We want to find the strain along [010] under uniaxial stress at which Mg3CdI2N2 (Cmm2) has a mean nearest-neighbour distance of 2.269 Å, allowing 0.001 Å either way. Each run is a calculation with PBEsol in VASP. Runs are available at 0, +0.8, +1.6 and +2.4 % and at no other settings.

We start at +2.4 % and get 2.275 Å. It helps to recall that stretching a crystal usually moves its atoms apart. With the value too high, this points us toward +0.8 %, which gives 2.269 Å. This result is close enough to the target, so the search stops after two runs.